At which strain along [0001] under uniaxial stress does the uniaxial stress of Mg14AgSb (P-6m2) come to −1.874 GPa, within 0.200 GPa? This question is addressed by r2SCAN calculations performed with VASP. Runs are available exclusively at -2, -1, +1 and +2 %, and no intermediate settings were examined.

Starting at +2 %, we obtain 1.560 GPa. The present value is too high. Because more stretching needs more tensile stress, the appropriate next setting is −1 %, and this yields −0.862 GPa. The last two runs, joined by a straight line, indicate a setting of about −2.3 %. The nearest available choice is −2 %, returning −1.758 GPa. This value meets the target within the tolerance, and no further calculations are required.